To establish the biaxial strain in the (0001) plane at which the volume per atom of ZnS (P6_3mc) equaled 19.786 Å³ to within 0.040 Å³, a series of r2SCAN calculations was run in VASP. Only the settings -1.6, -0.8, 0, +0.8 and +1.6 % were available for the calculations.

The search began at −0.8 %, which gave 19.334 Å³. Because stretching a crystal usually gives it more volume and the last result was too low, the search proceeded to 0 %. This run gave 19.551 Å³. Drawing a straight line through the last two points gave an estimate of about +0.87 %. The nearest available setting was +0.8 %, which gave 19.775 Å³. The target of 19.786 Å³ was thus met within the tolerance, and no further runs were made.